Setting the mean nearest-neighbour distance of ZrC (rock salt) through control of share of Zr replaced by Nb

At which share of Zr replaced by Nb the mean nearest-neighbour distance of ZrC (rock salt) reaches 2.2886 Å, within 0.0060 Å, is determined below by a series of PET-MAD-S 1.6 calculations in UPET. The available runs are restricted to the settings 0, 33.3, 66.7 and 100 %.

The initial run is made at 100 % and gives 2.2496 Å. Because the initial run was made at the extreme setting and its value was too low, the search could continue in one direction only. At 66.7 % the value is 2.2517 Å. The last change went the right way but fell short, so the next run is made further on, at 33.3 %. It gives 2.2908 Å. The result agrees with the target of 2.2886 Å within the tolerance, so no further run is needed.